Solution: the pressure needed for a given lattice parameter c of CdZnS2 (P-4m2)

The task is to find the pressure at which CdZnS2 (P-4m2) has a lattice parameter c of 5.5766 Å, to within 0.0040 Å. The lattice parameter c is calculated with PBEsol in VASP 6.6.1. Calculations can only be carried out at the following settings: 0, 1.5, 3 and 4.5 GPa.

The first run, at 0 GPa, gives 5.6571 Å. The value so far is too high. Since pressure usually shortens the lattice parameters, the next setting to try is 3 GPa, which gives 5.5992 Å. A linear estimate based on the last two runs gives about 4.2 GPa. Running at the nearest setting, 4.5 GPa, yields 5.5752 Å. That result is close enough to 5.5766 Å, and the search stops after three runs.